This section seeks, among 11 crystals of four elements, a crystal whose minimum direct gap equals 1.6 eV to within 0.2 eV, with each candidate calculated in turn using GLLB-SC as implemented in GPAW 26.7.0. Structural relaxation had been performed earlier with PBEsol, and the resulting crystal structures were used as they were. For all candidates the mean atomic mass is known in advance, as the following table shows.

| candidate | structure | mean atomic mass (u) |
|---|---|---|
| Ba2ZrTiO6 | Fm-3m | 51 |
| Na2NbNO6 | R32 | 25 |
| Ba3Na3BiP2 | P-6 | 84 |
| Zn3Hg3SeS5 | P3m1 | 86 |
| MgZnHgS3 | P3m1 | 64 |
| Be2Cd4Te5Se | Pmm2 | 99 |
| CaGaGeH | P3m1 | 46 |
| GePbSeS | Pmn2_1 | 98 |
| Cs2PNO6 | Pm | 41 |
| SrAlGeH | P3m1 | 47 |
| Zn2AlGa3O8 | R-3m | 35 |

For crystals of four elements, earlier results indicate that a higher mean atomic mass mostly comes with a smaller minimum direct gap. This relation is used to direct the search.

Starting with Zn2AlGa3O8, the calculation gives a minimum direct gap of 5.2 eV.

The result is too high, so a candidate with a higher mean atomic mass is needed, and Zn3Hg3SeS5, at 86 u, gives 1.2 eV.

Drawing a straight line through the two most recent results places the target near a mean atomic mass of 81 u, so Ba3Na3BiP2, the closest of those left at 84 u, is calculated next and yields 1.6 eV.

This crystal thus meets the target of 1.6 eV, which concludes the search.